## FeAuSO (R3m): density against biaxial strain in the (0001) plane

At which biaxial strain in the (0001) plane does FeAuSO (R3m) have a density of 8.37 g/cm³, within 0.01 g/cm³? To be answered by rev-vdW-DF2 calculations in VASP 6.6.1. Runs are available only at -1.2, 0, +1.2 and +2.4 %.

The first calculation, at 0 %, gives 8.48 g/cm³.

Value so far is too high. Since stretching a crystal usually lowers its density, the next setting is +1.2 %, which gives 8.37 g/cm³.

The result is close enough to 8.37 g/cm³. Search ends.